This section determines the strain along [110] under uniaxial stress for which Cu3AsS4 (P-43m) attains a uniaxial stress of 0.77 GPa, to within 0.20 GPa, using HSE06 calculations in the unnamed code. For this question, the available settings are -2, -1, +1 and +2 %. Runs at any setting in between cannot be made.

The initial run is made at +2 % and gives 1.75 GPa. More stretching needs more tensile stress, as is known from physics. With the current value too high, this fixes the side on which the next setting lies, and -1 % was therefore run. Its result was -0.93 GPa.

A linear estimate from the last two points puts the target at roughly +0.9 %. The next run is therefore made at +1 %, the nearest available setting, and gives 0.89 GPa. With this result the target of 0.77 GPa is met within the tolerance, and the search ends.